### Tuning the mean nearest-neighbour distance of ZnSe (zinc blende) by strain along [001] under uniaxial stress

The aim was to find the strain along [001] under uniaxial stress at which the mean nearest-neighbour distance of ZnSe (zinc blende) reached 2.4309 Å, within 0.0005 Å. This was done with SOGGA calculations in VASP 6.6.1. The calculations were restricted to the settings -3, -1.5, 0, +1.5 and +3 %, and no other values were accessible.

The first value obtained, at +3 %, was 2.4395 Å. At this stage the result was too high. It is known that stretching a crystal usually moves its atoms apart, so the search moved to +1.5 %. There the value was 2.4358 Å. A straight line through the last two runs reached the target at about -0.5 %. The nearest available setting was 0 %, which gave 2.4325 Å. The result had moved towards the target but fell short, and the next run, at -1.5 %, gave 2.4298 Å. The target of 2.4309 Å lay between the results for -1.5 % and 0 %, which were neighbouring settings, but neither result was within the tolerance. The closer of the two was -1.5 %, with 2.4298 Å. A straight line between the two results reached the target at about -0.9 %.